# Adjusting biaxial strain in the (001) plane to reach a set in-plane stress for Al2NiRu (P4/mmm)

This report covers a search for the biaxial strain in the (001) plane that gives Al2NiRu (P4/mmm) an in-plane stress of -2.945 GPa within 0.500 GPa, based on PBE calculations in VASP 6.6.1. No settings other than -1.6, -0.8, +0.8 and +1.6 % can be run.

The initial calculation is made at +0.8 % and returns 2.494 GPa.

The result so far is too high, and more stretching needs more tensile stress. On that basis the search continues with -0.8 %, which returns -2.606 GPa.

That meets the target of -2.945 GPa within the set tolerance, so no further runs are needed.